The mean nearest-neighbour distance of Ti8CN3 (C222) as a function of biaxial strain in the (001) plane

Calculations with PET-MAD-S 1.6, run in UPET 0.3.1, are used to locate the biaxial strain in the (001) plane at which the mean nearest-neighbour distance of Ti8CN3 (C222) comes to 2.0646 Å, with a tolerance of 0.0020 Å. Calculations are available at 0, +1, +2 and +3 % and at no other settings.

The first run, at 0 %, gives 2.0445 Å. The value so far is too low. Since stretching a crystal usually moves its atoms apart, the next setting is +2 %, which gives 2.0648 Å. The target of 2.0646 Å is thereby met within the tolerance, after two runs in all.